The question is which biaxial strain in the (0001) plane gives ZnS (wurtzite) a density of 3.993 g/cm³, with a tolerance of 0.008 g/cm³. Runs with SevenNet-0 in SevenNet settle it. Our calculations admit no settings other than -1, 0, +1 and +2 %.

The search opens with a run at +1 %. It yields 3.942 g/cm³.

The value so far is too low. Since stretching a crystal usually lowers its density, the next run moves to 0 %, which gives 3.992 g/cm³. The result is close enough to the target of 3.993 g/cm³, so no further run is needed.